**Screening crystals of two elements for a target density of states near the Fermi level**

The aim is to find which of 13 crystals of two elements has a density of states near the Fermi level of 0.13 states/eV per atom, within 0.02 states/eV per atom. The density of states near the Fermi level is calculated with RPBE in ABINIT, one candidate at a time. All crystals were first relaxed with PBEsol, and the calculations were then performed on the relaxed structures. Each candidate's mean atomic mass, which is already available, is given in the table below.

| candidate | structure | mean atomic mass (u) |
|---|---|---|
| SiSn | P3m1 | 73 |
| PbH4 | Cmcm | 42 |
| ZrSi2 | Fddd | 49 |
| TaSi | I-4m2 | 105 |
| MoN | NiAs type | 55 |
| TaNb | Cmmm | 137 |
| HfSe2 | fluorite | 112 |
| TaW | Cmmm | 182 |
| SiSn | I-4m2 | 73 |
| Si3Sn | Pmma | 51 |
| SiH4 | Cmcm | 6 |
| InAg3 | Cu3Au type | 110 |
| SiPb | I-4m2 | 118 |

Among crystals of two elements, a higher mean atomic mass has mostly gone together with a higher density of states near the Fermi level in earlier results, and the search uses this as a guide. Starting with TaNb, we obtain 1.38 states/eV per atom. To bring the value down toward the target, we move to a lower mean atomic mass with SiH4, whose mean atomic mass is 6 u. Its result is 0.12 states/eV per atom. Its result matches the target of 0.13 states/eV per atom within the tolerance, so the search stops after two runs with this crystal.